Which of 13 crystals that contain bismuth has a minimum direct gap of 0.5 eV, to within 0.1 eV? We calculate the minimum direct gap for one candidate at a time, using LDA in SIESTA 5.4.2. Earlier calculations give the formation energy of each candidate, as listed in the table below.

| candidate | formation energy (eV/atom) |
|---|---|
| Sc2InBiO6 (Cm) | −2.8107 |
| TaSn2BiO6 (Pmm2) | −1.9644 |
| InBi3S6 (R3m) | −0.5611 |
| GeBiSbS4 (R3m) | −0.4442 |
| AlBiO3 (R3m) | −2.4775 |
| LiBiO3 (R-3) | −1.4153 |
| BiTeF (P6_3mc) | −1.1907 |
| BiSb3Te5S (R3m) | −0.1763 |
| GeBi2Sb2Te7 (P-3m1) | −0.1650 |
| Ca2BiI (P3m1) | −1.3467 |
| GeBi4Te7 (P-3m1) | −0.2060 |
| ScGeBiTe4 (R3m) | −0.5355 |
| GaCu2BiO4 (P-3m1) | −1.1678 |

For crystals that contain bismuth, earlier results indicate that formation energy and minimum direct gap mostly run against each other. A higher formation energy tends to mean a smaller value of minimum direct gap, and we let this steer the search. The first candidate is BiTeF, and its minimum direct gap comes out as 1.4 eV. Since the result is too high, we choose GeBi4Te7, whose formation energy of −0.2060 eV/atom is higher. The calculation gives 0.3 eV. The straight line through the two latest results meets the target at a formation energy of about −0.3850 eV/atom. Among the remaining crystals GeBiSbS4, with −0.4442 eV/atom, is closest, and its result is 0.2 eV. This time the rule of thumb fails: GeBiSbS4 lies further from the target than before, so the formation energy cannot be all that counts. The search continues. Since the result is too low, we choose InBi3S6, whose formation energy of −0.5611 eV/atom is lower. The calculation gives 0.5 eV. The result meets the condition, so this is the crystal sought, found after four runs.